### Selecting one of the crystals that contain bismuth by its longitudinal speed of sound

The question is which of 11 crystals that contain bismuth has a longitudinal speed of sound of 3.458 km/s, within 0.100 km/s. The longitudinal speed of sound was calculated for one candidate at a time, with SevenNet-l3i5+D3(BJ) in SevenNet 0.13.0.

The table below gives the volume per atom of the candidates, taken from earlier calculations.

```
candidate           volume per atom (Å³)
Sr2Ca2BiSbO (I4mm)                  27.7
LaAl2BiO6 (P4/mmm)                  10.8
Cd3Bi2S2Cl8 (C2/m)                  26.2
GeSn3Bi4O14 (R-3m)                  13.4
LiBiSCl2 (Cmcm)                     21.3
Al2GaBi3 (Imm2)                     32.4
Mg3Bi2S2Cl8 (C2/m)                  24.6
Hg3BiSbS2Cl8 (Cm)                   26.6
ScBiO4 (I-4)                        28.3
Ge3SnBi4O14 (R-3m)                  12.6
CaMg2Bi2 (P-3m1)                    29.3
```

Among crystals that contain bismuth, a larger volume per atom has generally gone together with a lower longitudinal speed of sound in earlier results. The selection here is guided accordingly.

1. The first candidate is LaAl2BiO6, with a calculated longitudinal speed of sound of 6.901 km/s.
2. Since the result is above the target, I chose a crystal with a larger volume per atom, namely ScBiO4 (28.3 Å³), which gave 2.413 km/s.
3. A linear estimate from the last two points places the target near a volume per atom of 24.2 Å³. The closest remaining candidate is Mg3Bi2S2Cl8, at 24.6 Å³, which yielded 3.450 km/s.

With this result, the crystal sought has been found, after three runs.